**Change in volume per atom of lead-doped crystals: selection of a candidate**

This section searches 13 lead-doped crystals for a change in volume per atom of 2.240 %, with a tolerance of 0.200 %. The change in volume per atom of each candidate is computed in turn with VASP at the PBE level.

The following table gives the distance to the site's neighbours of every candidate. These values come from earlier calculations.

```json
[
  {"candidate": "GaInAsP", "crystal structure": "Pmm2", "defect": "Pb-doped, −1% biaxial strain in the (001) plane, cell of 32 atoms", "mean distance to neighbours (Å)": 2.732},
  {"candidate": "TaP", "crystal structure": "WC type", "defect": "Pb-doped, cell of 36 atoms", "mean distance to neighbours (Å)": 2.715},
  {"candidate": "ZrNbC2", "crystal structure": "P4/mmm", "defect": "Pb-doped, cell of 32 atoms", "mean distance to neighbours (Å)": 2.373},
  {"candidate": "B6P", "crystal structure": "R-3m", "defect": "Pb-doped, cell of 28 atoms", "mean distance to neighbours (Å)": 2.154},
  {"candidate": "AlNiCuAg", "crystal structure": "F-43m", "defect": "Pb-doped, cell of 32 atoms", "mean distance to neighbours (Å)": 2.751},
  {"candidate": "Al3CuPt", "crystal structure": "P-3m1", "defect": "Pb-doped, cell of 30 atoms", "mean distance to neighbours (Å)": 2.937},
  {"candidate": "Sc2GeTe4", "crystal structure": "I-4m2", "defect": "Pb-doped, cell of 35 atoms", "mean distance to neighbours (Å)": 3.181},
  {"candidate": "TiNb2CN2", "crystal structure": "P-3m1", "defect": "Pb-doped, cell of 24 atoms", "mean distance to neighbours (Å)": 2.377},
  {"candidate": "Y2Pt2BiSb", "crystal structure": "R3m", "defect": "Pb-doped, cell of 24 atoms", "mean distance to neighbours (Å)": 2.918},
  {"candidate": "AlInAs2", "crystal structure": "R3m", "defect": "Pb-doped, −1.2% biaxial strain in the (0001) plane, cell of 28 atoms", "mean distance to neighbours (Å)": 2.769},
  {"candidate": "LiVNiO4", "crystal structure": "Cmcm", "defect": "Pb-doped, cell of 28 atoms", "mean distance to neighbours (Å)": 2.400},
  {"candidate": "LaSbTe", "crystal structure": "P4/nmm", "defect": "Pb-doped, cell of 24 atoms", "mean distance to neighbours (Å)": 3.349},
  {"candidate": "InTlTe2", "crystal structure": "I4/mcm", "defect": "Pb-doped, cell of 32 atoms", "mean distance to neighbours (Å)": 3.607}
]
```

The choice was guided by earlier results for lead-doped crystals, in which a larger distance to the site's neighbours mostly comes with a smaller change in volume per atom. For the first candidate, Pb-doped TiNb2CN2, the result is 5.919 %. Too high a value calls for a larger distance to the site's neighbours. The next candidate, Pb-doped Al3CuPt with 2.937 Å, gives 2.820 %. Because the result is too high, Pb-doped LaSbTe is calculated next, as its distance to the site's neighbours of 3.349 Å is larger. It gives 0.412 %. Since the value is too low, the next candidate should have a smaller distance to the site's neighbours. Pb-doped Sc2GeTe4 (3.181 Å) is chosen and gives 2.273 %. Since the result agrees with 2.240 %, this crystal is the one that was looked for.